We want the lattice parameter c of Sb2TeS2 (I4/mmm) to come to 12.167 Å, within 0.020 Å, by changing the pressure. Calculations with PBE in GPAW show when it does. The choice is limited to 0, 1.5, 3, 4.5 and 6 GPa, the only settings at which runs can be made.

A first run at 0 GPa gives 12.648 Å. So far the result is too high. We know that pressure usually shortens the lattice parameters, so we move to 1.5 GPa and get 12.471 Å. A straight line through the last two runs reaches the target at about 4.1 GPa. The nearest available setting is 4.5 GPa, which gives 12.220 Å. The step helped but was too short. Continuing to 6 GPa gives 12.125 Å. No setting hits the target. The neighbours 4.5 GPa and 6 GPa give results on either side of 12.167 Å, but neither is within the tolerance. The closer one is 6 GPa, with 12.125 Å. A straight line between the two reaches 12.167 Å at about 5.3 GPa.

For reference, the table gives every run in the order in which it was done.

\begin{tabular}{lr}
\hline
pressure (GPa) & c (Å) \\
\hline
0 & 12.648 \\
1.5 & 12.471 \\
4.5 & 12.220 \\
6 & 12.125 \\
\hline
\end{tabular}